At which thickness of a film with (11-20) faces does the mean nearest-neighbour distance of NbN (WC type) come to 2.140 Å, to within 0.002 Å? Calculations with PBEsol in VASP 6.6.1 are used to find out. Permitted settings for the runs: 4.4, 5.9, 7.3 and 8.8 Å.

A first calculation at 7.3 Å yields 2.131 Å. The result falls short of the target. A second run at 5.9 Å, needed to establish the direction, yields 2.102 Å.

The previous step led away from the target, so 8.8 Å, on the other side, is tried next. The result is 2.141 Å. This is within the tolerance, and the search ends.